Debye temperature across crystals that contain nickel: progress toward a match

We have been working through 11 crystals that contain nickel to find one with a Debye temperature of 391 K, within 10 K, by calculating the Debye temperature of each candidate in turn with PBEsol in the unnamed plane-wave code.

The table below gives the mean atomic mass of each candidate, which was known before the search began.

```
candidate,structure,mean atomic mass (u)
NbAlNiRu,P4mm,70
Ti2CoNi2Si4,P3m1,43
Co7Ni2,P-31m,59
Ni5Cu4Pd3Sn4,Pmmm,84
Al4Ni3Ru,P4/mmm,48
Al3NiPtIr,P4mm,88
NiPtGe,P4/nmm,109
Al3CoNiRu,P4mm,50
Al4Co3Ni,Im-3m,43
GaNi4Ge3,Im-3m,65
VNi2,Immm,56
```

Within crystals that contain nickel, earlier results show the mean atomic mass and the Debye temperature moving in opposite directions for the most part, with a higher mean atomic mass mostly meaning a lower Debye temperature, and this informed the order of the search.

For Ti2CoNi2Si4, the first candidate, the Debye temperature turned out to be 520 K.

With the value above the target, we moved to Co7Ni2, whose mean atomic mass of 59 u is higher, and found 542 K.

The result for Co7Ni2 moved away from the target, contrary to the rule of thumb, so the mean atomic mass is evidently not all that counts. We continued the search from there. With the value above the target, we moved to Ni5Cu4Pd3Sn4, whose mean atomic mass of 84 u is higher, and found 315 K.

Following a straight line through the previous two results, we looked for a mean atomic mass near 76 u. The best match left was NbAlNiRu, with 70 u, and it gave 390 K.

The search therefore stopped with this crystal as the one being looked for.